Selection from single layers that contain iodine by maximum atomic spin moment

The task is to find, among 8 single layers that contain iodine, a crystal with a maximum atomic spin moment of 1.0 μB, within 0.1 μB. Candidates are calculated one at a time with PBE+D3(BJ) in VASP 6.6.1.

Earlier calculations give the following values of mean nearest-neighbour distance for the candidates.

```
candidate  mean nearest-neighbour distance (Å)
LaCeTeI2                                3.1685
MnPbI2Cl2                               2.7519
NiI2                                    2.7167
NiICl                                   2.5333
NdIO                                    2.6860
Fe2AsI                                  2.4937
Ni3CuI8                                 2.6992
Ce2TeI2                                 3.1483
```

Earlier results for single layers that contain iodine show that a larger mean nearest-neighbour distance mostly comes with a smaller maximum atomic spin moment. This trend guides the choice of candidates.

The first candidate is NiICl, with a calculated maximum atomic spin moment of 1.3 μB.

This is above the target, so the next candidate has a larger mean nearest-neighbour distance: NdIO, with a mean nearest-neighbour distance of 2.6860 Å. It gives 2.9 μB.

For NdIO, the result departed from the target, in contrast to the expected trend. This shows that the mean nearest-neighbour distance alone does not decide the result. The search continues. Since the value exceeds the target, a crystal with a larger mean nearest-neighbour distance is chosen next. This is Ce2TeI2, at 3.1483 Å, which gives 1.1 μB.

This matches the target within the tolerance, so this crystal is the one sought.